Exercise: the density of Al2O3 (C2/m) as a function of the pressure

The task in this exercise is to find the pressure that brings the density of Al2O3 (C2/m) to 3.676 g/cm³, to within 0.009 g/cm³, using PBEsol as implemented in VASP. Calculations are available only at the following settings: 0, 2.5, 5, 7.5 and 10 GPa.

A first calculation at 0 GPa returns 3.591 g/cm³.

Recall that pressure raises the density. The value so far being too low, the next run takes 5 GPa, and the result is 3.682 g/cm³.

Here the result meets the target within the tolerance, and the search is complete after two runs.

Between the runs, an interpolation puts exactly 3.676 g/cm³ at roughly 4.67 GPa.